### Selecting one of the crystals of space group Amm2 that contain carbon by its formation energy

Our task is to find, among 11 crystals of space group Amm2 that contain carbon, a crystal whose formation energy equals -0.39 eV/atom within 0.05 eV/atom. Calculations with r2SCAN in the unnamed plane-wave code are carried out for one candidate at a time. We begin from the values of volume per atom found in earlier calculations, which are given for each candidate in the table.

```
candidate,volume per atom (Å³)
TiW2CN2,10.144
NbW2CN2,10.511
Ge3SnPb3C,27.494
HfTa3CN3,11.044
TaNb2C3,11.569
SnAs2H5CI3,27.956
VW2CN2,9.759
Ta2MoCN2,11.336
SnP2H5CI3,26.148
Ta2WCN2,10.682
Ta3CN2,11.620
```

Since earlier results for crystals of space group Amm2 that contain carbon show that a larger volume per atom mostly accompanies a higher formation energy, we let the volume per atom guide the choice.

The first candidate is HfTa3CN3. Its formation energy comes out as -1.18 eV/atom. As the result is too low, we proceed to SnP2H5CI3, whose volume per atom of 26.148 Å³ is larger. The calculation gives -0.01 eV/atom. This is too high, so a crystal with a smaller volume per atom is taken next: Ta3CN2, with a volume per atom of 11.620 Å³. It gives -1.04 eV/atom. With these results in hand, the search ends without a match. Taken together with the rule that guided the search, the evidence places the wanted crystal's volume per atom between 11.620 Å³ and 26.148 Å³, yet none of the untried candidates falls in that interval. The closest value found was that of SnP2H5CI3, at -0.01 eV/atom.